At what biaxial strain in the (10-10) plane does the volume per atom of Sb (R-3m) come to 29.1 Å³, within 0.1 Å³? Calculations with PBEsol in the unnamed code answer this. The available settings are limited to -2, -1, 0, +1 and +2 %.

Our first try is at 0 %, which gives 29.8 Å³.

Our current value is too high, and stretching a crystal usually gives it more volume. The search therefore moves to −2 %, which gives 29.1 Å³.

This is close enough to the target, and no further runs are needed.